This entry records a search over biaxial strain in the (111) plane for Li2S (antifluorite). The target is a density of 1.59 g/cm³, within 0.01 g/cm³, and each run is an AM05 calculation in ABINIT. The available runs cover -2.4, -1.2, 0, +1.2 and +2.4 % and nothing in between.

Starting at 0 %, I obtain 1.66 g/cm³.

With the value too high, I used what is known from physics: stretching a crystal usually lowers its density. That pointed me to +1.2 %, and the run gave 1.62 g/cm³.

By a linear estimate from the last two runs, the target lies near +2.1 %. I run the closest available setting, +2.4 %, and get 1.59 g/cm³.

This result meets the target within the tolerance, and three runs were enough.